The strain along [001] under uniaxial stress required for the volume per atom of Zn2PbBi (Pm) to reach 24.475 Å³, within a tolerance of 0.009 Å³, is located by a series of PBE runs in Quantum ESPRESSO 7.5. The search was confined to the discrete settings -1.6, -0.8, 0, +0.8 and +1.6 %.

A value of 24.443 Å³ results from the initial calculation at 0 %.

+1.6 % was tried next, because the value so far was too low and stretching a crystal usually gives it more volume. It gave 24.525 Å³.

Linear estimation based on the last two runs gives a setting of about +0.62 %. The run at +0.8 %, the closest available, results in 24.472 Å³.

The target of 24.475 Å³ is thus met within the tolerance, and no further runs were required.